Which of 9 crystals that contain titanium has a formation energy of -0.46 eV/atom, to within 0.08 eV/atom? Calculations with PBE in SIESTA, one candidate at a time, answer this.

We already have the volumes per atom of all the candidates from earlier work:

```
candidate,volume per atom (Å³)
TiW5N6 (C2/m),10.788
Ti3Mo4 (C2/m),16.060
TiNbMo2O8 (Cmm2),11.337
TiNi2PdGe4 (Pm),15.649
Ti4MoC5 (R-3m),10.234
HfTiC2 (P4/nmm),11.518
TiTaSi2 (Pmm2),15.527
Ti2Pb3O7 (I4/mmm),13.755
Ti5VC6 (C2/m),9.992
```

Previous results for crystals that contain titanium point to a trend: a larger volume per atom mostly comes with a higher formation energy. The search follows this trend.

Starting with TiNi2PdGe4, the result is -0.23 eV/atom.

Too high, then, so we look for a smaller volume per atom and pick TiTaSi2 (15.527 Å³). The result is -0.41 eV/atom.

That makes this the crystal we were after, and the search is complete.